The question is which of 9 crystals that contain niobium has a Fermi velocity of 4.417 ×10⁵ m/s within 0.200 ×10⁵ m/s. To answer it, we calculate the Fermi velocity with AM05 in Elk 10.4.9, taking the candidates one by one. The crystal structures used here had been relaxed beforehand with r2SCAN.

As a guide, the following table gives the known mean atomic mass of each candidate.

| candidate | mean atomic mass (u) |
|---|---|
| NbMo (Cmmm) | 94.4 |
| Nb2CN (P4/mmm) | 53.0 |
| NbAl (Cmmm) | 59.9 |
| NbPtMo2 (P4/mmm) | 120.0 |
| NbB2 (P6/mmm) | 38.2 |
| NbS (NiAs type) | 62.5 |
| NbCu2Pt (P4/mmm) | 103.8 |
| NbPtRh2 (P4/mmm) | 123.5 |
| NbMo (CsCl type) | 94.4 |

Earlier results for crystals that contain niobium show that those with a higher mean atomic mass mostly have a lower Fermi velocity, and this guides our choice among the candidates.

The first candidate is NbMo (CsCl type), and the calculation gives a Fermi velocity of 8.427 ×10⁵ m/s.

As the last result is too high, we pick NbPtMo2, whose mean atomic mass of 120.0 u is higher, and find 4.951 ×10⁵ m/s.

This is too high, so a crystal with a higher mean atomic mass is chosen next: NbPtRh2, with a mean atomic mass of 123.5 u. It gives 3.713 ×10⁵ m/s.

So the search comes to an end without finding the crystal. If the guiding rule holds, its mean atomic mass ought to lie between 120.0 u and 123.5 u, and the results gathered so far agree with that, but no candidate we have not yet tried has a mean atomic mass in this range. The closest value we obtained was 4.951 ×10⁵ m/s, for NbPtMo2.